For NiSi2 (fluorite) I looked for the thickness of a film with (110) faces that gives a work function of 5.06 eV, accepting a deviation of up to 0.02 eV. The calculations were done with r2SCAN in the unnamed code. The settings open to me are 5.8, 9.6, 13.5 and 17.3 Å. Nothing in between can be run.

Starting point: 17.3 Å, with a result of 4.69 eV. I began at one end of the available settings. The value was too low, so the only settings left to try were on one side, and I continued with 9.6 Å. It gave 4.82 eV. That step went the right way but not far enough, so I moved on to 5.8 Å. It gives 5.06 eV. This is close enough to the target of 5.06 eV, and the search ends after three runs.